### Which biaxial strain in the (110) plane brings the volume per atom of TaC (rock salt) to a set value

At which biaxial strain in the (110) plane does TaC (rock salt) have a volume per atom of 11.06 Å³, within 0.02 Å³? To find out, we run PBEsol calculations in VASP at several settings. Here the available settings are 0, +0.75, +1.5 and +2.25 %, and results exist for no others.

At 0 %, the first run gives a value of 10.97 Å³. We know that stretching a crystal usually gives it more volume. With the value so far too low, this tells us to continue with +1.5 %, and that run yields 11.19 Å³.

Drawing a straight line through the last two results, we expect the target near +0.61 %. We therefore run at +0.75 %, the closest available setting, and obtain 11.07 Å³. That is close enough to the target, and the search is complete after three runs.

In order of execution, the runs just described are summarised below.

| strain (%) | volume per atom (Å³) |
|---|---|
| 0 | 10.97 |
| 1.5 | 11.19 |
| 0.75 | 11.07 |